Using LAMMPS 22 Jul 2025 with rigid-ion Morse, the workflow calculates the Young's modulus of 12 crystals that contain oxygen one by one until it finds a value of 121 GPa, within 10 GPa. For each candidate, the volume per atom is known from previous calculations. The values are as follows.

| candidate | structure | volume per atom (Å³) |
|---|---|---|
| TiGeO4 | F-43m | 22.02 |
| GeSn3O8 | Cmmm | 11.28 |
| Sr2TiGeO6 | Fm-3m | 11.64 |
| Al2NiO4 | spinel | 9.37 |
| Sc4Zr2TiO12 | R-3 | 11.68 |
| Ca6Ti2CoNiO12 | R32 | 12.15 |
| LiAlCo2O4 | C2/m | 8.63 |
| SiGeSn2O8 | P-4m2 | 23.59 |
| Ba4TiSnO8 | C2/m | 15.83 |
| Li4GeO4 | P-1 | 10.27 |
| MgZnSn2O6 | Cm | 12.00 |
| Zr4GeO10 | R-3m | 10.64 |

Earlier results for crystals that contain oxygen indicate that a larger volume per atom mostly goes with a lower Young's modulus, and the workflow uses this to choose among the candidates. The search starts with LiAlCo2O4, and the calculation gives 250 GPa. With the last result too high, Ba4TiSnO8 is chosen next for its larger volume per atom of 15.83 Å³. Its calculation gives 122 GPa. Since the result lies within the tolerance around the target of 121 GPa, this crystal is the one sought, and the search is complete.